Finding a target electron affinity among single layers

The question is which of 8 single layers comes within 0.1 eV of an electron affinity of 2.1 eV. Calculations with rSCAN in VASP check one candidate at a time. The crystal structures come from an earlier relaxation with PBE. The table lists the band gap of every candidate, taken from earlier calculations.

| candidate | band gap (eV) |
|---|---|
| Pt2TeS3 | 1.5 |
| SrBi2O4 | 3.2 |
| Bi6Te6Se2S | 1.1 |
| PtTe2 | 0.9 |
| PbO | 2.9 |
| H3ClO | 6.6 |
| Bi2S3 | 1.7 |
| H3BrO | 5.8 |

Earlier results for single layers show a trend: as the band gap grows, the electron affinity mostly falls. This trend steers the choice of the next candidate.

We start with Bi6Te6Se2S. Its electron affinity comes out as 4.6 eV.

The value is too high. Next comes H3BrO, with a larger band gap of 5.8 eV, and it gives 2.0 eV.

That is within the tolerance, so this crystal is the one sought. The search stops here.